Problem: find the biaxial strain in the (0001) plane for which the in-plane stress of WSe2 (P6_3/mmc) is 2.2 GPa, within 0.4 GPa. Method: calculations with PET-OMAD-S+D3(BJ), carried out in UPET 0.3.1. The available settings are -1.6, -0.8, +0.8 and +1.6 %, and no other values can be run.

Starting at +1.6 %, we obtain 3.9 GPa. The value so far is too high. Since more stretching needs more tensile stress, the next setting to try is +0.8 %, which gives 2.0 GPa. That result is close enough to 2.2 GPa, and the search stops after two runs.